### Search among films with (10-10) faces that contain phosphorus by work function

Which of 11 films with (10-10) faces that contain phosphorus has a work function of 2.9 eV, within 0.1 eV? The work function is calculated for one candidate at a time with PBE in Quantum ESPRESSO 7.5.

Listed below is the mean nearest-neighbour distance for each candidate, as found in earlier calculations.

```
candidate           crystal structure                     film  mean nearest-neighbour distance (Å)
Al2PN(10-10)                     R-3m                    4.6 Å                                2.006
VP(10-10)                   NiAs type                   10.9 Å                                2.360
Nb3Mn3As4P2(10-10)                  –    9 Å, P at the surface                                2.482
CaAgP(10-10)                    P-62m                    6.1 Å                                2.686
NbMnP2(10-10)                   P-3m1                   11.5 Å                                2.389
Ta3Mo3P2N4(10-10)                   –    8 Å, P at the surface                                2.201
Mo5P4C(10-10)                       –   14 Å, C at the surface                                2.360
HfMoP(10-10)                    P-62m                    6.0 Å                                2.559
Mo5AsP4(10-10)                      –  14 Å, As at the surface                                2.420
MoP(10-10)                          –   14 Å, P at the surface                                2.411
Sc4In2PN5(10-10)                    –   11 Å, P at the surface                                2.229
```

Guiding the choice is a trend seen in earlier results for films with (10-10) faces that contain phosphorus: a larger mean nearest-neighbour distance mostly goes with a smaller work function.

First comes Mo5P4C(10-10), whose work function comes out as 4.3 eV.

For CaAgP(10-10), chosen for its larger mean nearest-neighbour distance of 2.686 Å after a result that was too high, the calculation gives 2.9 eV.

The target of 2.9 eV is met within the tolerance by this crystal, and no further candidates are needed.